Using r2SCAN in VASP, I vary the pressure until the Fermi velocity of ScB2 (P6/mmm) is 6.39 ×10⁵ m/s to within 0.01 ×10⁵ m/s. The settings open to me are 0, 5, 10, 15 and 20 GPa, and nothing else.

Run 1 at 0 GPa: 6.32 ×10⁵ m/s. My starting point was already at the end of the range, and the result there was too low. That leaves only one direction to go, so the next run was 10 GPa, which gave 6.45 ×10⁵ m/s. A straight line through the last two runs reaches the target at about 5.4 GPa. The nearest setting available is 5 GPa, which gives 6.39 ×10⁵ m/s. Good enough: the result is within tolerance, and I made three runs in total.